The task is to find, among 12 crystals of space group P-3m1 that contain tantalum, a crystal whose density of states near the Fermi level is 1.61 states/eV per atom, to within 0.04 states/eV per atom. Each candidate is calculated in turn with PBE in CP2K 2026.2. The table below lists the mean nearest-neighbour distance of each candidate, taken from earlier calculations.

```
candidate  mean nearest-neighbour distance (Å)
Ta2Nb                                   2.8490
TaVCrC                                  2.2247
Ta2NbC3                                 2.2224
TaMoC2                                  2.2382
HfTaC2                                  2.2991
ZrTa                                    2.9935
Ta2W                                    2.8047
TaNbN2                                  2.2060
TaAl                                    2.8264
TaMoN2                                  2.2034
TaCrWC                                  2.2792
Hf2TaC2N                                2.2516
```

In earlier results for crystals of space group P-3m1 that contain tantalum, the mean nearest-neighbour distance and the density of states near the Fermi level have mostly risen together, so that a larger mean nearest-neighbour distance usually means a higher density of states near the Fermi level. We follow this pattern when choosing the next candidate.

The first candidate is TaCrWC, with a density of states near the Fermi level of 0.87 states/eV per atom. That is too low, so the next candidate should have a larger mean nearest-neighbour distance: Ta2W, at 2.8047 Å. It gives 0.98 states/eV per atom. As the value falls short of the target, a crystal with a larger mean nearest-neighbour distance is chosen next. This is ZrTa, at 2.9935 Å, and the result is 1.60 states/eV per atom. With this result the search ends: this crystal is the one that was looked for.